At which pressure does the lattice parameter a of CsBr (CsCl type) reach 4.23 Å, within 0.01 Å? Calculations with SCAN in GPAW are used to find it. Calculations are limited to 0, 1, 2, 3 and 4 GPa.

The search begins at 0 GPa, which gives 4.30 Å. The search moves to 2 GPa, because the value is too high and pressure usually shortens the lattice parameters. At 2 GPa the result is 4.17 Å.

The last two results, joined by a straight line, reach the target at about 1.1 GPa. At 1 GPa, the nearest available setting, the result is 4.23 Å. That meets the target of 4.23 Å. Search complete.